The question is this. At which pressure does the volume per atom of YAl4BN6 (P3m1) reach 10.639 Å³, within 0.030 Å³? We answer it with calculations using PET-OMat-S in UPET. Not every setting can be computed. The runs are limited to 0, 3, 6 and 12 GPa.

At 0 GPa, the starting point, the value comes out as 11.018 Å³. Here the result is too high. Since pressure lowers the volume per atom, we can tell where to look rather than guess. The next run uses 6 GPa, and it yields 10.659 Å³. That value is near enough to the target, so we stop after two runs.